At which pressure does the density of Ge2CO6 (C222) reach 3.72 g/cm³, within 0.01 g/cm³? Calculations with PBE in Quantum ESPRESSO 7.5 are used to find it. No settings other than 0, 2.5, 5 and 7.5 GPa can be run.

A first calculation at 0 GPa yields 3.48 g/cm³.

The search moves to 2.5 GPa, because the value is too low and pressure raises the density. At 2.5 GPa the result is 3.56 g/cm³.

A straight line through the last two runs reaches the target at about 7.5 GPa. The nearest available setting is 7.5 GPa, which gives 3.71 g/cm³.

This is within the tolerance, and the search ends after three runs.